**Finding the isotropic strain that gives C (diamond) a wanted band gap**

We want to find the isotropic strain at which the band gap of C (diamond) reaches 3.99 eV, within 0.01 eV. To answer this, we run calculations with LDA in the unnamed code. For this question, the available settings are -3, -2.5, -2, -1.5, -1, 0, +0.5, +1, +1.5, +2, +2.5 and +3 %, and we cannot compute any values in between.

At 0 %, our first run yields 4.17 eV. Because the result is too high and one run gives no direction, we add a run at −2 %, which yields 4.33 eV. We reverse the direction and run at +1 %, on the other side, which gives 4.10 eV. From a linear estimate based on the last two runs, we expect the target near +2.43 %. We run at +2.5 %, the closest available setting, and obtain 4.00 eV. The result falls within the tolerance, so no further run is needed.